The task: find the pressure at which AlB3N4 (Imm2) has a lattice parameter a of 2.6170 Å, to within 0.0010 Å. We compute with PBE+D4 in the unnamed plane-wave code. Runs are possible at 0, 2, 4 and 6 GPa, and at no other setting.

The first run, at 0 GPa, gives 2.6370 Å. We know that pressure usually shortens the lattice parameters. With the current value too high, this points to 2 GPa, which yields 2.6299 Å.

The last two runs, joined by a straight line, reach the target near 5.6 GPa. The run at 6 GPa, the nearest setting, returns 2.6175 Å. That is close enough to the target 2.6170 Å, and the search ends. It takes three runs in total.